**The minimum direct gap of BaTiO3 (P4mm) as a function of strain along [001] under uniaxial stress**

The question here: at what strain along [001] under uniaxial stress does the minimum direct gap of BaTiO3 (P4mm) reach 2.902 eV, within 0.005 eV? We answer it with r2SCAN calculations in Quantum ESPRESSO. Before these calculations, the crystal structures were relaxed with a different method, PBE. Calculations can be done at -0.8, 0, +0.8 and +1.6 % and at no other settings.

Starting at 0 %, we obtain 2.870 eV. Too low so far. A second run at +0.8 %, to learn the direction, gives 2.901 eV. That meets the target, so we stop after two runs.